Minimum direct gap across crystals of three elements: search for a target value

This search looks for a crystal with a minimum direct gap of 3.27 eV, within 0.10 eV, among 13 crystals of three elements. Each candidate in turn gets a PBE calculation in Quantum ESPRESSO.

Earlier calculations give the formation energy of each candidate, as listed below.

| candidate | formation energy (eV/atom) |
|---|---|
| ScInN2 (P4/nmm) | −0.78 |
| WMoO6 (P4mm) | −2.03 |
| TiSnO4 (I4_1md) | −2.28 |
| Ga4InN5 (R3m) | −0.30 |
| Y2CdS4 (spinel) | −1.71 |
| HfGeO4 (I-4m2) | −2.44 |
| Li2AgF3 (P6_3/mcm) | −2.25 |
| TiHgN2 (P3m1) | −0.22 |
| CsPbBr3 (I4/mcm) | −1.41 |
| BaHgO2 (R-3m) | −1.65 |
| Ba2Cl2O (Cmmm) | −2.50 |
| Al3InSb4 (P-43m) | −0.15 |
| HfTiO4 (P4/mmm) | −3.04 |

The choice follows a trend in earlier results for crystals of three elements: where the formation energy is higher, the minimum direct gap is mostly smaller.

The search begins with Al3InSb4. Its minimum direct gap comes out at 0.78 eV. Too low, so we turn to Ba2Cl2O, whose formation energy of −2.50 eV/atom is lower. It gives 3.25 eV. The search therefore ends with this crystal as the one sought.